The question was what biaxial strain in the (001) plane brings the minimum direct gap of AlBN2 (P-4m2) to 4.414 eV, give or take 0.020 eV. I searched for the answer with G0W0@PBE in VASP. Before these calculations I had relaxed the crystal structures with PBEsol. I can't choose the setting freely. The runs can be done at 0, +1.5, +3 and +4.5 % and at no other values.

The first calculation was at +3 %. It came out at 4.311 eV. That is too low, and from one run I couldn't tell which way to go, so I tried +4.5 % next. It gave 4.069 eV.

Wrong direction. On the other side, at +1.5 %, I got 4.404 eV. This meets the target of 4.414 eV within the tolerance, and I ended the search after three runs.